## Finding the biaxial strain in the (001) plane that gives W2MoO9 (Cmmm) a desired minimum direct gap

The question here is at which biaxial strain in the (001) plane the minimum direct gap of W2MoO9 (Cmmm) reaches 2.51 eV, within 0.02 eV. Calculations with HSE06@PBE in GPAW are used to answer it. The geometries used here come from an earlier relaxation with PBEsol. Calculations are available only at the following settings: 0, +1.2, +2.4 and +3.6 %.

A first calculation at 0 % yields 2.60 eV. Starting at the limit of the range, the first run gave too high a value. The remaining settings all lie on one side of it. Of these, +2.4 % comes next. Its run gives 2.41 eV. Following a straight line through the previous two results leads to about +1.1 %, so the next run is at +1.2 %. It gives 2.51 eV. This is close enough to 2.51 eV to end the search, which took three runs in total.

The table below lists every run described above, in the order in which it was carried out.

| strain (%) | minimum direct gap (eV) |
|---|---|
| 0 | 2.60 |
| 2.4 | 2.41 |
| 1.2 | 2.51 |